**Which of the crystals that contain oxygen comes closest to the target density**

We have been working through 11 crystals that contain oxygen to find one with a density of 5.9 g/cm³, within 0.2 g/cm³, by calculating the density of each candidate in turn with WC in SIESTA 5.4.2. The following table lists the candidates together with their mean atomic mass, known in advance.

```
candidate   structure  mean atomic mass (u)
HfTiSiGeO8      I-4m2                  37.9
Sr2SO            Pmma                  55.8
SrTiO3           R-3c                  36.7
ZrHfCd2O6      P4/mmm                  59.1
ZrSiO4          P-3m1                  30.6
ZrHf2NbO8        Pmm2                  55.8
ZrHf2SiO8          Pm                  50.4
Ta2O5            Pmmn                  63.1
Ag3AsO3           R3c                  63.8
BaSrTi2O6        Amm2                  41.7
LiO2            Fd-3m                  13.0
```

Since earlier work on crystals that contain oxygen found that a higher mean atomic mass usually accompanies a higher density, the candidates were chosen with this in mind.

We began with ZrHf2NbO8 and obtained a density of 8.5 g/cm³. The result was too high. We therefore chose a candidate with a lower mean atomic mass, HfTiSiGeO8 with 37.9 u, and obtained 5.9 g/cm³. The search therefore stopped with this crystal as the one being looked for.